The aim here is to find at which strain along [010] under uniaxial stress the mean nearest-neighbour distance of Si5Ge6Sn (Pmm2) comes to 2.440 Å, within 0.001 Å. I answer this with SevenNet-0 calculations in SevenNet. Calculations can be carried out only at the following settings: -1.5, -0.75, 0, +0.75 and +1.5 %.

I began at -0.75 % and obtained 2.436 Å. The value obtained so far was too low. Since stretching a crystal usually moves its atoms apart, I chose 0 % as the next setting, which gave 2.439 Å. This lies within the tolerance around the target of 2.440 Å, so I ended the search after two runs.